Selection of a crystal with a target maximum lasting d-shell moment from crystals of space group P4/mmm that contain nickel

Which of 10 crystals of space group P4/mmm that contain nickel has a maximum lasting d-shell moment of 0.87 μB, within 0.10 μB? The candidates are calculated one by one with PBEsol+DMFT in w2dynamics 1.1.5 on the bands of Quantum ESPRESSO 7.5. The calculations were performed on structures relaxed beforehand with PBEsol. The DMFT results are for the paramagnetic state at 600 K.

Values of the maximum instantaneous d-shell moment, known from earlier calculations, are tabulated below for all candidates.

| candidate | max. instantaneous moment of a d shell (μB) |
|---|---|
| NiAu2Sn | 0.96 |
| Ga2CoNi | 1.38 |
| Co2NiIr | 1.62 |
| FeNi | 2.50 |
| Co2NiAg | 1.80 |
| GaCo4Ni3 | 1.61 |
| NiAg | 1.00 |
| Fe2Ni2Pd5Si | 2.91 |
| FeNi2Pd | 2.88 |
| NiPt2Sn | 1.00 |

In earlier results for crystals of space group P4/mmm that contain nickel, the maximum instantaneous d-shell moment and the maximum lasting d-shell moment mostly rise together: a larger maximum instantaneous d-shell moment goes with a larger maximum lasting d-shell moment. This is used to select candidates. The first candidate is Co2NiAg, whose maximum lasting d-shell moment comes out as 1.47 μB. This is too high, so a crystal with a smaller maximum instantaneous d-shell moment is taken next: Ga2CoNi, whose maximum instantaneous d-shell moment is 1.38 μB. It gives 0.19 μB. A straight line through the last two results puts the target at a maximum instantaneous d-shell moment of about 1.60 μB. GaCo4Ni3 comes nearest among those left, at 1.61 μB. It gives 0.86 μB. The result matches the target of 0.87 μB, so this is the crystal that was looked for.